We want the volume per atom of SiO2 (rutile) to be 7.92 Å³, give or take 0.01 Å³. The setting we change is the pressure. Each run is a PBEsol calculation in the unnamed plane-wave code. Only a fixed set of settings can be run: -2, -1, 0, 0.9, 2.1, 4.5, 9, 15 and 30 GPa.

First run: at 2.1 GPa, we get 7.80 Å³.

The last value was too low. Since pressure lowers the volume per atom, the right move is toward -2 GPa. The result there is 7.91 Å³. That is within the tolerance, so the search stops here.